Search for a target formation energy among crystals of space group C2

Among 13 crystals of space group C2, a crystal with a formation energy of −0.46 eV/atom, within 0.08 eV/atom, was sought by calculating the formation energy of one candidate after another with PBEsol in the unnamed plane-wave code. The candidates and their mean nearest-neighbour distance, as known from earlier calculations, are set out below.

| candidate | mean nearest-neighbour distance (Å) |
|---|---|
| Cd3Cu2Sn3O8 | 1.9931 |
| Al2Ag2Se3S | 2.3739 |
| Si3CO8 | 1.5217 |
| GeSn3S8 | 2.3331 |
| Fe2TeSO8F2 | 1.7406 |
| SiC3O8 | 1.3897 |
| Nb4P4Se3S | 2.4896 |
| NaCuH2O2 | 1.3477 |
| RbCuH2O2 | 1.4100 |
| Ti2SiGeO8 | 1.7036 |
| KCuH2O2 | 1.3942 |
| Ge2CO6 | 1.5468 |
| HfSi5Ge6 | 2.4180 |

The choice was guided by earlier results for crystals of space group C2, in which a larger mean nearest-neighbour distance usually accompanied a higher formation energy. The first candidate is HfSi5Ge6, whose formation energy comes out as 0.18 eV/atom. Too high a value calls for a smaller mean nearest-neighbour distance, so Cd3Cu2Sn3O8, with 1.9931 Å, follows and gives −0.99 eV/atom. Too low a value calls for a larger mean nearest-neighbour distance, so GeSn3S8, with 2.3331 Å, follows and gives −0.33 eV/atom. The search ended without a match. Taken together, the results and the rule that guided the search place the sought crystal at a mean nearest-neighbour distance between 1.9931 Å and 2.3331 Å, yet none of the remaining candidates falls within that interval. The closest value obtained was that of GeSn3S8, at −0.33 eV/atom.